At what biaxial strain in the (001) plane does the minimum direct gap of Sr2MgWO6 (I4/m) come to 3.18 eV, within 0.01 eV? Calculations with PBE in CP2K 2026.2 will settle this. We should keep in mind that runs can only be made at the following settings: -3.6, -2.4, -1.2 and 0 %.

We begin at −2.4 % and obtain 3.26 eV. We are too high, but one run does not show which direction lowers the value. A second run at −3.6 % gives 3.37 eV. If we draw a straight line through the last two points, it meets the target near −1.5 %. We take −1.2 %, the closest setting we have, and obtain 3.18 eV. That lies within the tolerance of the target, so the search ends here.

In order of execution, the runs discussed so far are summarised below.

```
strain (%)  minimum direct gap (eV)
−2.4                           3.26
−3.6                           3.37
−1.2                           3.18
```